Aim: find the share of Ga replaced by Sc at which the density of Al2Ga3InN6 (Cm) reaches 4.56 g/cm³, within 0.06 g/cm³. Calculations with PET-OMat-S+D3(BJ) in UPET 0.3.1 answer this. Calculations can be done at 0, 33.3, 66.7 and 100 % and at no other setting.

The search starts at 100 %. The result is 4.13 g/cm³.
Run 1 was at an end of the available range. The value was too low. The search continues on the one remaining side. Setting 66.7 % gives 4.52 g/cm³.
At 66.7 %, the result is 4.52 g/cm³. The target is met after two runs.